We want to find the thickness of a film with (010) faces at which NiPt5Si3 (Amm2) has a density of states near the Fermi level of 0.239 states/eV per atom, give or take 0.002 states/eV per atom. The runs use PBEsol in Quantum ESPRESSO. Keep in mind that calculations can be run only at 5.6, 11.3, 16.9 and 22.5 Å, so the answer has to be one of these settings.

The first run, at 11.3 Å, gives 0.272 states/eV per atom. The value is above the target. With only one point we cannot tell the direction, so we try 5.6 Å next and get 0.474 states/eV per atom. We reverse direction and run at 16.9 Å, which gives 0.244 states/eV per atom. The last step went the right way but not far enough, so we go on to 22.5 Å. It gives 0.238 states/eV per atom. That is close enough to the target of 0.239 states/eV per atom, and the search stops after four runs.